Matching the mean nearest-neighbour distance of TiTaRu2 (P4/mmm) to a target value through the pressure

The aim is a mean nearest-neighbour distance of 2.667 Å for TiTaRu2 (P4/mmm), within 0.001 Å. The pressure required is searched for with PBEsol in SIESTA. Calculations are available for 0, 2, 4 and 8 GPa only.

Starting at 2 GPa, a value of 2.660 Å is obtained.

So far the value is too low. 0 GPa is tried next, since pressure usually brings the atoms closer together. It gives 2.667 Å.

This result lies within the tolerance, so no further runs are made.